Selection by minimum direct gap among films with (0001) faces

Among 11 films with (0001) faces, a crystal with a minimum direct gap of 4.17 eV is sought, within a tolerance of 0.06 eV. Each candidate is calculated in turn, with PBE in GPAW.

The table below lists the mean nearest-neighbour distance of the candidates, taken from previous calculations.

| candidate | crystal structure | film | mean nearest-neighbour distance (Å) |
|---|---|---|---|
| Ge5S4O6(0001) | – | 10 Å, S at the surface | 1.89 |
| Rh4Ir2S9(0001) | – | 8 Å, Ir at the surface | 2.28 |
| Al2Rh4S9(0001) | – | 8 Å, Al at the surface | 2.34 |
| In2Rh4S9(0001) | – | 8 Å, In at the surface | 2.36 |
| In2O3(0001) | R-3c | 4.9 Å | 2.05 |
| InCu3O2(0001) | R-3m | 6.5 Å | 1.94 |
| TlMo3Te3(0001) | P6_3/m | 9.2 Å | 2.79 |
| Li3Bi(0001) | P6_3/mmc | 4.3 Å | 2.68 |
| MgSiO3(0001) | R-3 | 9.1 Å | 1.83 |
| K3P(0001) | P6_3/mmc | 10.1 Å | 3.36 |
| Te(0001) | P3_221 | 6.0 Å | 3.09 |

For films with (0001) faces, previous results indicate that the minimum direct gap is mostly smaller when the mean nearest-neighbour distance is larger. This is used to order the candidates.

Starting with Al2Rh4S9(0001), the result was 1.18 eV.

The result falls short of the target. The next candidate is therefore MgSiO3(0001), whose mean nearest-neighbour distance is smaller at 1.83 Å. Its result was 4.19 eV.

This identifies the crystal in question, and no further candidates were examined.